The question is at which pressure the band gap of MgMoN2 (P6_3/mmc) reaches 0.889 eV, within 0.007 eV. We answer it with r2SCAN calculations in VASP. Structural relaxation was done separately, with PBEsol, ahead of the calculations reported here. Keep in mind that the calculations are available at 0, 4, 8, 12 and 16 GPa and at no other settings.

Starting at 4 GPa, we obtain 0.869 eV.
This falls short of the target, but the direction of change is not yet known. A run at 12 GPa gives 0.938 eV.
Drawing a straight line through the last two results, the target falls at about 6.3 GPa. The nearest setting we can use is 8 GPa. It gives 0.904 eV.
The target of 0.889 eV is bracketed by 4 GPa and 8 GPa, two neighbouring settings, and no available setting hits it within the tolerance. We report 8 GPa as the closest, at 0.904 eV. Drawing a straight line between the two results gives a crossing at about 6.3 GPa.